# Search over strain along [001] under uniaxial stress for a target mean nearest-neighbour distance of Mo (bcc)

For Mo (bcc), I searched for the strain along [001] under uniaxial stress that brings the mean nearest-neighbour distance to 2.736 Å ± 0.001 Å. All runs used r2SCAN in GPAW. I can only run calculations at the following settings: -2.4, -1.2, 0, +1.2 and +2.4 %.

The first run, at 0 %, gave 2.730 Å.
At this point the result is too low. I know that stretching a crystal usually moves its atoms apart, so the next setting to try is +2.4 %. It gave 2.742 Å.
From a straight line through the last two runs I expected the target near +1.2 %. The run at +1.2 %, the nearest setting, gave 2.736 Å.
The result lies within the tolerance of the target, so no further runs are needed.